The aim was to find which of 11 crystals of space group P-6m2 that contain nitrogen had a density of states near the Fermi level of 0.34 states/eV per atom, within 0.01 states/eV per atom. The density of states near the Fermi level was calculated with AM05 in VASP 6.6.1, one candidate at a time.

Before the search, the volume per atom of each candidate was known from earlier calculations. The values were these.

```
candidate	volume per atom (Å³)
ZrTiN2	10.55
W3MoN4	10.00
Nb4WC2N3	10.63
Nb4MoC2N3	10.60
W2MoN3	9.95
TaNb4C2N3	10.84
ZrHfN2	11.53
Ta3MoN4	10.42
Nb4VC2N3	10.41
ZrVN2	10.01
ZrCrN2	10.01
```

Among crystals of space group P-6m2 that contain nitrogen, a larger volume per atom had mostly gone with a lower density of states near the Fermi level in earlier results, and the candidates were chosen accordingly. The search started with ZrVN2, for which the result was 0.49 states/eV per atom. A result that high called for a larger volume per atom. The next candidate, Nb4MoC2N3, with a volume per atom of 10.60 Å³, gave 0.34 states/eV per atom. This crystal met the tolerance, and the search stopped after two runs.